Using CHGNet 0.3.0 in the chgnet package, I searched for the pressure at which Cd3BiAs2N (P-6m2) has a mean nearest-neighbour distance of 2.432 Å, with a tolerance of 0.004 Å. It should be said that runs could only be carried out at 0, 1.5, 3 and 4.5 GPa, and no intermediate settings were considered.

Starting at 0 GPa gives a value of 2.509 Å. It is known that pressure usually brings the atoms closer together. As the result up to this point was too high, this pointed towards 1.5 GPa, which gave 2.474 Å. The last two runs, joined by a straight line, point to about 3.3 GPa. At 3 GPa, the closest setting to that, the value is 2.449 Å. A linear estimate based on the last two runs gives about 4.0 GPa. The nearest available setting is 4.5 GPa, and there the result is 2.432 Å. As this falls within the tolerance, no further runs were needed.